At what pressure does TaC (rock salt) reach a Poisson's ratio of 0.2896, within 0.0004? I worked it out with PET-OMAD-S calculations in UPET. I can only run the calculations at 0, 2.5, 5 and 7.5 GPa, so the answer has to come from one of those settings.

My first run was at 0 GPa, which gives 0.2825. A run at one limit of the range gave a value that is too low. The search can only move inward from there. Next comes 5 GPa, with a result of 0.2883. That step went the right way but not far enough, so I went further, to 7.5 GPa. It gives 0.2905. So the search ends without a match. The neighbours 5 GPa and 7.5 GPa straddle 0.2896, and neither is close enough. I would report 7.5 GPa, which gave 0.2905, and note that a linear estimate places the target near 6.5 GPa.

If it helps, all the runs mentioned above are collected below, oldest first.

```
pressure (GPa)  Poisson's ratio
0                        0.2825
5                        0.2883
7.5                      0.2905
```